The question is at which strain along [001] under uniaxial stress the uniaxial stress of ReWMo2S8 (Pmm2) reaches -3.17 GPa, within 0.30 GPa. This is answered by calculations with PBE+D3(BJ) in VASP 6.6.1. Runs can only be performed at the following settings: -1.5, -0.75, +0.75 and +1.5 %.

The initial run was done at -0.75 % and yields -1.44 GPa.

The value so far is too high. Since more stretching needs more tensile stress, the next run uses -1.5 %, which gives -2.97 GPa. The target of -3.17 GPa is thus met within tolerance, and the search stops here.